**Work function of LaCeTe6 (single layer) as a function of biaxial strain in its plane**

For LaCeTe6 (single layer), we searched for the biaxial strain in its plane at which the work function equals 4.826 eV to within 0.006 eV, using PBEsol as implemented in GPAW 26.7.0. Only the settings -0.5, 0, +0.5 and +1 % are accessible in these calculations.

We started at 0 %, which gives 4.745 eV. This lies below the target. To learn in which direction the value changes, a second run was made at +1 %, giving 4.825 eV. This value is close enough to the target of 4.826 eV, and no further runs are needed.